Surface energy across films that contain sulfur: searching for a target value

To find which of 11 films that contain sulfur has a surface energy of 0.37 J/m² within 0.02 J/m², I calculated the surface energy for one candidate at a time with PBE in Quantum ESPRESSO 7.5. Previous calculations have already provided the mean nearest-neighbour distance of all candidates, as shown here:

```
candidate	crystal structure	film	mean nearest-neighbour distance (Å)
Pb6SeS5(100)	C2/m	12.8 Å	2.7857
Zn3Se2S(11-20)	P3m1	6.0 Å	2.3671
Pb3Se2S(11-20)	P-3m1	4.3 Å	2.7903
MgZn4Se4S(11-20)	R3m	8.1 Å	2.4062
CdS(10-10)	wurtzite	7.3 Å	2.4867
Pb2SeS(11-20)	R-3m	4.3 Å	2.7606
Cd5Se2S3(11-20)	R-3m	5.9 Å	2.7242
MnS(001)	rock salt	15.3 Å	2.5248
AgBiS(010)	Pnma	4.4 Å	2.4600
CuAsS(010)	Pnma	5.7 Å	2.2174
SiS2(110)	I-42d	8.0 Å	2.0796
```

What helps in picking candidates is that, for films that contain sulfur, earlier results mostly pair a larger mean nearest-neighbour distance with a lower surface energy. I started with Pb2SeS(11-20), which gives 0.18 J/m². To bring the value up, the next candidate needs a smaller mean nearest-neighbour distance. That is MgZn4Se4S(11-20), with 2.4062 Å, which gives 0.32 J/m². A linear estimate from the last two results suggests a mean nearest-neighbour distance of about 2.2796 Å. Among those left, CuAsS(010) is closest with 2.2174 Å. Its result is 0.37 J/m². So this crystal is the one, found after three runs.